## Finding the right strain along [0001] under uniaxial stress for a chosen density in CdSnO3 (R-3)

We want the strain along [0001] under uniaxial stress at which CdSnO3 (R-3) has a density of 7.204 g/cm³, to within 0.004 g/cm³, and we find it with PET-OMAD-S+D3(BJ) calculations in UPET. The choice is limited to the settings that can actually be calculated, namely 0, +0.8, +1.6 and +2.4 %.

To begin with, a run at 0 % gives 7.263 g/cm³.

The value so far is too high. Since stretching a crystal usually lowers its density, the next setting to try is +0.8 %, which gives 7.234 g/cm³.

On a straight line through the last two points, the target sits at about +1.63 %. The closest setting available is +1.6 %, with a result of 7.206 g/cm³.

With this result inside the tolerance, the search is complete after three runs.

Here is the full list of runs, set out in the order in which they were made.

| strain (%) | density (g/cm³) |
|---|---|
| 0 | 7.263 |
| 0.8 | 7.234 |
| 1.6 | 7.206 |